The task is to find the pressure that brings the lattice parameter c of ZnS (P6_3mc) to 18.32 Å within 0.01 Å. I use LDA in CP2K 2026.2 for each run. Only the following settings can be computed: 0, 1.5, 3 and 4.5 GPa.

The first run, at 0 GPa, gives 18.42 Å. The result is too high. I know that pressure usually shortens the lattice parameters, so the next setting is 3 GPa. It gives 18.23 Å. A straight line through the last two runs reaches the target at about 1.6 GPa. The nearest available setting is 1.5 GPa, which gives 18.32 Å. That is close enough to the target of 18.32 Å, and I stop.